Finding the biaxial strain in the (001) plane that gives Ga2PN (P4/mmm) a chosen in-plane stress

What biaxial strain in the (001) plane gives Ga2PN (P4/mmm) an in-plane stress of -8.25 GPa, within 0.70 GPa? HSE06 calculations in the unnamed code provide the answer. Calculations are available only at -2.4, -1.2, +1.2 and +2.4 %.

Starting at +2.4 %, the value is 5.61 GPa.
+1.2 % comes next and gives 3.19 GPa. It was chosen because the value so far is too high and more stretching needs more tensile stress.
Since the last step fell short, the search moves on to -1.2 %, which gives -3.77 GPa.
A linear estimate from the last two runs puts the target near -2.7 %. The closest available setting is -2.4 %, which gives -8.14 GPa.
The search therefore ends, since the result is within the tolerance.